Which of 11 crystals that contain cadmium has an effective electron mass of 0.16 mₑ, within 0.01 mₑ? The effective electron mass is calculated for one candidate at a time with r2SCAN+rVV10 in VASP 6.6.1. All calculations start from structures that had been relaxed with r2SCAN.

The minimum direct gaps of the candidates come from earlier calculations. They are as follows.

| candidate | structure | minimum direct gap (eV) |
|---|---|---|
| MgCdMo2O8 | P2 | 2.8 |
| Cd3Te2S | Cm | 0.7 |
| KCdCO3F | P-6m2 | 2.6 |
| ZnCdHgTe3 | Cm | 0.6 |
| ZnCd2HgSe4 | P3m1 | 0.5 |
| Cd4Te3Se | P3m1 | 0.8 |
| Cd4Te3Se | Pmm2 | 0.9 |
| Mg2ZnCdO4 | P4/mmm | 2.9 |
| CdSnO3 | R32 | 1.2 |
| ZnIn4CdSe8 | C2 | 1.4 |
| CdZnS2 | Ima2 | 1.8 |

Within crystals that contain cadmium, the effective electron mass is mostly larger where the minimum direct gap is larger. Earlier results show this trend. It guides which candidate comes next. The first candidate is ZnCdHgTe3. Its effective electron mass comes out at 0.06 mₑ. The value falls short. Moving to a larger minimum direct gap, the next candidate is Cd4Te3Se (P3m1) (0.8 eV). It gives 0.09 mₑ. The last two points, joined by a straight line, reach the target near a minimum direct gap of 1.3 eV. ZnIn4CdSe8 is the nearest candidate left (1.4 eV). It gives 0.14 mₑ. A linear estimate from the last two results gives a minimum direct gap of about 1.6 eV. The closest remaining candidate is CdZnS2, at 1.8 eV. The result is 0.17 mₑ. This crystal is the match. The search took four runs.